I sought, among 13 crystals of four elements, a crystal with an elastic constant C11 of 71.35 GPa within 10.00 GPa. The elastic constant C11 was computed with SevenNet-l3i5 in SevenNet 0.13.0, one candidate at a time.

Earlier calculations provide the formation energy of every candidate, and I collect them here.

| candidate | structure | formation energy (eV/atom) |
|---|---|---|
| La2MnFeSi2 | P-4m2 | −0.560 |
| KGdSeO | R3m | −2.138 |
| AlGa2Sb2As | P3m1 | −0.203 |
| TlBiSeS | P4/mmm | −0.243 |
| LaScTa2O8 | I-4 | −3.135 |
| CoNiRuSi6 | I4mm | −0.440 |
| Ti5AlSiC3 | R3m | −0.842 |
| YCu2SiGe | I4mm | −0.565 |
| Al3Ga2Sb2P3 | R3m | −0.331 |
| AlGa3In2Sb6 | P3m1 | −0.121 |
| HfTa3C2N2 | P3m1 | −0.641 |
| Nb2VCN2 | I4mm | −0.782 |
| HfTiCN | P3m1 | −1.233 |

In earlier results for crystals of four elements, the formation energy and the elastic constant C11 have mostly moved in opposite directions, a higher formation energy going with a lower elastic constant C11. I follow this trend in picking the next candidate.

A first calculation, for La2MnFeSi2, gives 117.00 GPa. Since the value exceeds the target, the next candidate should have a higher formation energy. I chose Al3Ga2Sb2P3 (−0.331 eV/atom) and obtained 108.50 GPa. As the value is too high, I went on to AlGa3In2Sb6, whose formation energy of −0.121 eV/atom is higher. The calculation gives 55.94 GPa. On a linear estimate, the target corresponds to a formation energy of about −0.183 eV/atom. Among the candidates not yet tried, AlGa2Sb2As is closest with −0.203 eV/atom. Its result is 68.20 GPa. With this, I have found the crystal sought. The search took four runs.